This section searches for the pressure that brings the mean nearest-neighbour distance of Ti3Co3Si2Ge (P-62m) to 2.370 Å, to within 0.002 Å, using PBEsol calculations in Quantum ESPRESSO. Runs are possible at 0, 3, 6 and 12 GPa, and not at any setting in between.

The search starts at 0 GPa, with a result of 2.393 Å. It is known that pressure usually brings the atoms closer together. As the value obtained so far is too high, the search moves to 6 GPa, and the result there is 2.371 Å. The target, 2.370 Å, is reached within the tolerance, so the search ends.